### Shear strain between [110] and [001] as a handle on the mean nearest-neighbour distance of BeSe (zinc blende)

The question is at which shear strain between [110] and [001] the mean nearest-neighbour distance of BeSe (zinc blende) reaches 2.220 Å, within 0.001 Å. I answered it with GFN1-xTB calculations in tblite 0.8.0. For reference, the setup only allows runs at 0, +1.5, +3 and +4.5 %.

The first setting tried is 0 %, which gives 2.227 Å. That first value was too high, and because it came from the setting at the edge of the range, there's just one direction left to try. +3 % came next and gave 2.212 Å. Drawing a straight line through the last two results puts the target at roughly +1.4 %. The closest available setting, +1.5 %, gives 2.220 Å. That's within the tolerance, so the search is done.